We want the biaxial strain in the (10-10) plane at which NbN (WC type) has a mean nearest-neighbour distance of 2.2155 Å, with a tolerance of 0.0030 Å. Each run is a PBE calculation in VASP. Runs can be done at -3.6, -2.4, -1.2 and 0 %, and at no other setting.

The first run, at -3.6 %, gives 2.1815 Å. At this point the result is too low. It is known that stretching a crystal usually moves its atoms apart. Applying this, the next setting is -1.2 %, and the run gives 2.2164 Å. This lies within the tolerance around the target, and the search is complete after two runs.